**Screening crystals of four elements by formation energy**

This search goes through 9 crystals of four elements looking for a formation energy of -0.1975 eV/atom within 0.0300 eV/atom. The formation energy of each candidate comes from a separate PBEsol calculation in VASP.

From earlier calculations, the volume per atom of every candidate is already known:

```
candidate	volume per atom (Å³)
Co3Ni3Sn4S4 (Cm)	15.303
InAgHg2Te4 (I-42m)	33.803
La2AlGaO6 (P4/mbm)	11.213
AlGaSbAs (Pm)	25.869
CaLiAgS2 (I-4m2)	21.429
Al2GaIn3P6 (P3m1)	22.807
Li4Al4Si3Ge (P-43m)	17.225
Sc2GeTe2S2 (I-4m2)	23.655
ScGeSbTe4 (P2)	29.473
```

Previous results for crystals of four elements show formation energy mostly increasing with volume per atom, so the candidates are chosen with that in mind. The first candidate is CaLiAgS2, and its formation energy comes out at -0.6850 eV/atom. Since we fell short, the next choice is AlGaSbAs, with a larger volume per atom of 25.869 Å³. Its result is -0.2031 eV/atom. The result lies within the tolerance, which makes this crystal the answer.